The target is a maximum zone-centre phonon frequency without LO shift of 131.25 cm⁻¹, within 10.00 cm⁻¹. The candidates are 9 crystals of space group P6_3/mmc that contain gold. They are calculated one after the other with PBE in VASP. We start from earlier calculations of the mean nearest-neighbour distance. The table gives it for every candidate.

| candidate | mean nearest-neighbour distance (Å) |
|---|---|
| SrAuBi | 3.08 |
| AlAuSe2 | 2.47 |
| AlAuS2 | 2.34 |
| NaAuTe | 2.97 |
| AlAuO2 | 1.99 |
| Au | 2.91 |
| AuCl | 2.48 |
| MgAu3 | 2.90 |
| LaAlAu | 2.89 |

Among crystals of space group P6_3/mmc that contain gold, those with a larger mean nearest-neighbour distance mostly have a lower maximum zone-centre phonon frequency without LO shift. We use this trend to choose the next candidate.

For the first candidate, AlAuS2, the maximum zone-centre phonon frequency without LO shift is 481.92 cm⁻¹. Since the result is too high, the next choice is Au, with a larger mean nearest-neighbour distance of 2.91 Å. The calculation gives 131.01 cm⁻¹. The result matches the target within the tolerance. The search ends with this crystal after two runs.